# Searching among crystals of space group P-6m2 for a given shear modulus

Calculations with PET-OMat-S in UPET are used to find which of 12 crystals of space group P-6m2 has a shear modulus of 30.4 GPa, within 5.0 GPa. They are made for one candidate at a time.

The table below lists the mean nearest-neighbour distance of each candidate, as known from earlier calculations.

| candidate | mean nearest-neighbour distance (Å) |
|---|---|
| Y2MgTiS6 | 2.5116 |
| W5Mo2N7 | 2.1878 |
| NbRu4MoC6 | 2.1632 |
| AlInCo2Cu2 | 2.4351 |
| NiCu11 | 2.5347 |
| Ca2AsBr | 2.9392 |
| CdNi6Hg2Pb3 | 2.6639 |
| MgMn6Ge5Sn | 2.5548 |
| ScInN2 | 2.1686 |
| GaCu6Bi | 2.5909 |
| NbW2C3 | 2.1082 |
| ZrTa4N5 | 2.2326 |

The choice is guided by what earlier results show for crystals of space group P-6m2: a larger mean nearest-neighbour distance usually comes with a lower shear modulus.

First we calculate NbRu4MoC6, which gives 124.7 GPa. To bring the value down, we move to a larger mean nearest-neighbour distance and take GaCu6Bi, at 2.5909 Å. The calculation gives 28.1 GPa. This crystal satisfies the search, which ends here after two runs.